Searching among crystals of space group I4_1/amd that contain oxygen for a set value of band gap

The question is which of 10 crystals of space group I4_1/amd that contain oxygen has a band gap of 2.07 eV, within 0.20 eV. The band gap is calculated one candidate at a time with r2SCAN+rVV10 in the unnamed code.

Earlier calculations provide one mean nearest-neighbour distance per candidate. The table lists these values.

```
candidate  mean nearest-neighbour distance (Å)
HfSiO4                                  1.7028
LuVO4                                   1.7920
ThGeO4                                  1.8536
Cu2PbO2                                 1.9576
YPO4                                    1.6667
ZrSiO4                                  1.7065
TiO2                                    1.9296
CaCrO4                                  1.7589
SrCu2O2                                 1.9526
NiO2                                    1.8219
```

The choice of candidates follows a trend seen in earlier results for crystals of space group I4_1/amd that contain oxygen. In these, a larger mean nearest-neighbour distance usually comes with a smaller band gap.

We start with HfSiO4. The calculation gives 6.02 eV. This is too high. A crystal with a larger mean nearest-neighbour distance is next: TiO2, with 1.9296 Å. It gives 2.51 eV. Too high, so we move to a larger mean nearest-neighbour distance. The candidate is SrCu2O2, at 1.9526 Å. The calculation yields 2.03 eV. This matches the target of 2.07 eV within the tolerance. It is the crystal that was sought.